**Candidates from crystals of space group P31m for a given mean nearest-neighbour distance**

Target: a mean nearest-neighbour distance of 1.615 Å, within 0.020 Å, for one of 13 crystals of space group P31m. Calculations are done one at a time with PET-MAD-S 1.6 in UPET 0.3.1.

For each candidate the table gives the mean atomic mass, which is known beforehand.

```
candidate        mean atomic mass (u)
Ga5SbAs6                        76.66
InB5N6                          21.08
Sc2AlIn3N6                      45.45
YSc3Ga3In2N9                    43.81
Zr3Hf3C5N                       73.60
Mg3Cd3Te2SeS3                   70.04
ScIn5N6                         58.59
Al5GaP6                         32.54
Mg3Zn3CdHg5S12                  73.71
Al5GaN6                         24.06
Al2Ga3InAs6                     68.96
Mg3Zn3Cd4Hg2S12                 62.69
ZrMoC                           66.39
```

For crystals of space group P31m, earlier results link a higher mean atomic mass with a larger mean nearest-neighbour distance in most cases. Candidates are picked with this in mind.

1. Starting with Mg3Zn3Cd4Hg2S12, the mean nearest-neighbour distance comes out at 2.435 Å.
2. The result is above target. Next comes InB5N6, whose mean atomic mass is lower at 21.08 u, and it gives 1.619 Å.

This crystal fits the target, and the search ends after two runs.